**Reaching a chosen in-plane stress in WMo3Te8 (Pmm2) by adjusting biaxial strain in the (010) plane**

The question here concerns WMo3Te8 (Pmm2): what biaxial strain in the (010) plane brings its in-plane stress to −1.77 GPa, give or take 0.30 GPa? Calculations with r2SCAN+rVV10, carried out in VASP 6.6.1, provide the answer. In answering it, we can draw only on calculations at -2, -1, +1 and +2 %, the settings at which runs are possible.

The first run, at +1 %, gives 1.51 GPa.

The result up to this point is too high. It is known that more stretching needs more tensile stress, so the setting has to be shifted accordingly, and with −2 % the calculation gives −3.34 GPa.

A straight line through the last two runs reaches the target at about −1.0 %. The nearest available setting is −1 %, and there the result is −1.62 GPa.

That is within the tolerance around the target of −1.77 GPa, which brings the search to an end.